YScO3 (R3c): finding the strain along [0001] under uniaxial stress that gives the wanted volume per atom

At what strain along [0001] under uniaxial stress does YScO3 (R3c) get a volume per atom of 12.86 Å³, within 0.01 Å³? Calculations with r2SCAN in VASP answer that. Settings other than -2.25, -1.5, -0.75 and 0 % could not be run, so only those values are covered.

First try: -1.5 %, which gives 12.80 Å³. Given that stretching a crystal usually gives it more volume and that the result is too low, -0.75 % is next. That run returned 12.86 Å³. Close enough: the result is within tolerance, and two runs were needed in total.